### Biaxial strain in the (0001) plane required for a target density of states near the Fermi level in Re (hcp)

Calculations with LDA in Elk 10.4.9 were used to find the biaxial strain in the (0001) plane at which the density of states near the Fermi level of Re (hcp) came to 0.870 states/eV per atom, to within 0.005 states/eV per atom. The calculations used structures previously relaxed with PBEsol. Runs were available for -0.75, 0, +0.75 and +1.5 %, and only for these.

The first run, at +0.75 %, gave 0.826 states/eV per atom. A second run was made at +1.5 %, because the value was too low and one run did not show the direction. This run gave 0.869 states/eV per atom. With this the target of 0.870 states/eV per atom was met within the tolerance, and the search stopped.